The search covers 15 films that contain manganese, with a target net spin moment per atom of 2.6 μB and a tolerance of 0.1 μB. The net spin moment per atom of one candidate at a time is calculated with r2SCAN in VASP. The crystal structures had been relaxed beforehand with PBEsol. Values of density of states near the Fermi level for all candidates are available from previous calculations:

| candidate | crystal structure | film | DOS within 0.2 eV of the Fermi level (states/eV per atom) |
|---|---|---|---|
| Ti8Mn4C3O3(110) | – | 7 Å, Mn at the surface | 0.5 |
| MnCo(11-20) | WC type | 7.3 Å | 1.0 |
| LaMn2Si2(101) | I4/mmm | 7.4 Å | 0.5 |
| Ba2TiMnSe6(10-10) | – | 12 Å, Se at the surface | 0.2 |
| MnS2(001) | Pa-3 | 5.4 Å | 0.2 |
| MnAl2Cu(110) | P4/mmm | 7.9 Å | 0.4 |
| MnAs(001) | Pnma | 11.9 Å | 0.5 |
| MnFe2NiPt2(110) | P4/mmm | 3.8 Å | 0.7 |
| MnP(001) | Pnma | 8.7 Å | 0.7 |
| MgMn2ZnGe2(100) | – | 8 Å, Zn at the surface | 0.6 |
| MnB(001) | Pnma | 8.1 Å | 0.5 |
| MnAu2(001) | I4/mmm | 8.7 Å | 0.4 |
| MnFeSi4(110) | – | 8 Å, Mn at the surface | 0.5 |
| MnNi2Sn(110) | Heusler | 8.4 Å | 0.6 |
| MnFeNi2(110) | Pmmm | 8.1 Å | 0.6 |

Earlier results for films that contain manganese show that a higher density of states near the Fermi level mostly comes with a larger net spin moment per atom. This trend guides the choice of candidates.

The search starts with Ba2TiMnSe6(10-10), which gives 0.3 μB.

With the result too low, the search turns to a higher density of states near the Fermi level. MnFe2NiPt2(110), with 0.7 states/eV per atom, gives 2.0 μB.

Too low. Moving to a higher density of states near the Fermi level, the next candidate is MnCo(11-20) (1.0 states/eV per atom), with a result of 2.6 μB.

The result agrees with the target of 2.6 μB within the tolerance. The search ends with this crystal.